The question addressed here is which share of As replaced by P gives Al4Ga2Sb3As3 (Pm) a formation energy of -0.2386 eV/atom, to within 0.0010 eV/atom. Runs are carried out with PBEsol in the unnamed code. The available runs are restricted to 0, 33.3, 66.7 and 100 %.

A first calculation at 66.7 % returns -0.2288 eV/atom. This is above the target, and a single run does not show which way to move, so a second run is made at 100 %. It gives -0.2384 eV/atom. This is within tolerance of the target, so the search ends here.